The task is to find, among 12 crystals of two elements, a crystal whose effective hole mass is 0.22 mₑ within 0.05 mₑ. Each candidate is calculated in turn with vdW-DF-cx, using SIESTA 5.4.2.

Earlier calculations have provided the band gap for every candidate. These are collected in the following table.

| candidate | structure | band gap (eV) |
|---|---|---|
| Na3P | P6_3/mmc | 0.47 |
| PbS | rock salt | 0.43 |
| TiO2 | I4_1/amd | 2.04 |
| Li3P | P6_3/mmc | 0.75 |
| BN | wurtzite | 5.23 |
| PbF2 | Pnma | 4.18 |
| ZnO | P4_2/mnm | 0.96 |
| NaBr | rock salt | 4.35 |
| AlN | wurtzite | 4.21 |
| SiC | zinc blende | 1.33 |
| GaN | wurtzite | 1.81 |
| BaO2 | I4/mmm | 2.32 |

For crystals of two elements, earlier results indicate that the effective hole mass is mostly larger where the band gap is larger. We let this steer the search.

The first candidate is Li3P, whose effective hole mass comes out at 0.66 mₑ. The result is above the target. The next candidate should have a smaller band gap, and PbS, at 0.43 eV, gives 0.13 mₑ. A straight line through the last two results puts the target at a band gap of about 0.48 eV. Of the candidates left, Na3P (0.47 eV) comes nearest, and it gives 0.25 mₑ. This is the crystal that meets the target of 0.22 mₑ, and we stop after three runs.